## BaSi2 (CdI2 type): surface energy against thickness of a film with (11-20) faces

Target: a surface energy of 0.434 J/m² for BaSi2 (CdI2 type), within 0.004 J/m². The thickness of a film with (11-20) faces is varied in PBE runs with GPAW 26.7.0. Calculations can be done at 6.1, 8.2, 10.2 and 12.2 Å and at no other settings.

Starting at 8.2 Å gives 0.447 J/m².

That is too high, and one run does not show which way to go, so a second run follows at 12.2 Å: 0.421 J/m².

The results at 8.2 Å and 12.2 Å bracket the target. The next run, at 10.2 Å, gives 0.432 J/m².

The result is within tolerance, which ends the search after three runs.